**Pressure needed to reach a target lattice parameter a in SiC (P6_3/mmc)**

The task is to find the pressure at which SiC (P6_3/mmc) has a lattice parameter a of 3.0820 Å, to within 0.0010 Å. The calculations use rev-vdW-DF2 in VASP. The runs were limited to 0, 2, 4 and 8 GPa, and any answer has to be chosen from among these settings.

Run one is made at 8 GPa. It gives 3.0683 Å.

Because pressure usually shortens the lattice parameters, a result that is too low tells us which side to search on. The next run uses 4 GPa and gives 3.0816 Å.

The value is within the tolerance, which completes the search after two runs.